### The mean nearest-neighbour distance of In4Sb3As (P-43m) as a function of share of In replaced by Al

Our task is to find the share of In replaced by Al that brings the mean nearest-neighbour distance of In4Sb3As (P-43m) to 2.602 Å, within 0.010 Å. Each trial is a calculation with MACE-MPA-0, run in MACE 0.3.16. The available settings are limited to 0, 25, 50, 75 and 100 %. Other settings cannot be computed.

At 0 %, the starting point, the value comes out as 2.772 Å. The first setting tried was the outermost one available. The value it produced was too high. Only one direction is left open. The next run uses 25 % and returns 2.660 Å. The direction was right and the step too short. A run further on, at 75 %, gives 2.608 Å. This is within the tolerance of the target, so the search ends after three runs.